We search 13 films that contain antimony for an ionisation energy of 4.998 eV within 0.060 eV. The ionisation energy of each candidate is calculated separately with PBEsol in VASP.

For each candidate, the mean nearest-neighbour distance has been calculated before. These values are summarised in the table that follows.

| candidate | crystal structure | film | mean nearest-neighbour distance (Å) |
|---|---|---|---|
| Al3Ga2Sb5(100) | Imm2 | 8.7 Å | 2.649 |
| Al2Ga3Sb4As(100) | Imm2 | 4.3 Å | 2.558 |
| Al2Ga4SbAsP4(11-20) | – | 8 Å, As at the surface | 2.381 |
| Al3SbAs2(11-20) | P3m1 | 4.1 Å | 2.444 |
| GaIn2Sb3(010) | Imm2 | 13.5 Å | 2.716 |
| LaZnSbO(100) | P4/nmm | 8.4 Å | 2.444 |
| In2SbAs(11-20) | P3m1 | 6.7 Å | 2.675 |
| LiSbBr2F2(100) | Pmn2_1 | 7.8 Å | 2.196 |
| Ga5SbAs4(11-20) | R3m | 8.1 Å | 2.460 |
| Ga5In3Sb2N10(11-20) | – | 8 Å, Sb at the surface | 1.955 |
| InAlSb2(11-20) | R3m | 11.2 Å | 2.699 |
| AlSb(10-10) | wurtzite | 3.8 Å | 2.630 |
| Li3Sb(110) | Fm-3m | 11.5 Å | 2.717 |

We rely on a trend found in earlier results for films that contain antimony. A larger mean nearest-neighbour distance there mostly comes with a lower ionisation energy. This trend informs which candidate to try.

1. Candidate 1 is LaZnSbO(100). Its ionisation energy is 2.999 eV.
2. Since the value is too low, Ga5In3Sb2N10(11-20) is taken next for its smaller mean nearest-neighbour distance of 1.955 Å. The result is 5.027 eV.

This crystal meets the target within the tolerance. The search is complete.